### CoMo2 (fluorite): finding the right pressure for a target volume per atom

We want the volume per atom of CoMo2 (fluorite) at 14.7 Å³, within 0.1 Å³, and need the pressure that gets us there. Method: PBEsol, program: VASP. The available settings are limited to 0, 4, 8 and 16 GPa, and the answer must be sought among these.

Starting point 0 GPa, result 15.2 Å³. With the value too high and knowing that pressure lowers the volume per atom, we step over to 4 GPa. That run gives 14.9 Å³. The linear estimate says about 6.7 GPa. We ran the nearest available setting, 8 GPa, and got 14.7 Å³. Close enough to 14.7 Å³, so we're done.